Finding the share of Zr replaced by Ti that gives ZrC (rock salt) the wanted density

Here the target is a density of 5.0 g/cm³ for ZrC (rock salt), within 0.1 g/cm³, and the quantity we vary is the share of Zr replaced by Ti. Calculations are done with PBEsol in VASP 6.6.1. Keep in mind that calculations are available only at 0, 25, 50, 75 and 100 %, so the answer has to be one of these settings.

We start at 0 % and obtain 6.7 g/cm³. Result of the first run, at an extreme setting: too high. Settings on one side are therefore excluded, and 50 % is run next. It gives 5.9 g/cm³. We moved in the right direction but fell short, so the next run is at 75 %, further on. It gives 5.5 g/cm³. Since the last step helped but did not reach the target, we push on to 100 % and get 5.0 g/cm³. That is within the tolerance, which ends the search after four runs.